Finding the biaxial strain in the (100) plane that gives Al2Ga2SnO8 (C2/m) a chosen minimum direct gap

This example asks at which biaxial strain in the (100) plane the minimum direct gap of Al2Ga2SnO8 (C2/m) equals 3.90 eV, to within 0.02 eV. We answer it by calculations in VASP with r2SCAN. Calculations are available only at the following settings: -1, 0, +1 and +2 %.

At 0 %, the first calculation gives 3.76 eV.

Too low, then. One result alone does not show the direction, so the next run is at +2 %. The result is 3.47 eV.

A linear estimate from the last two runs puts the target at about −1.0 %. The nearest setting we can use is −1 %, and it gives 3.90 eV.

The result lies within the tolerance, so no further runs are needed.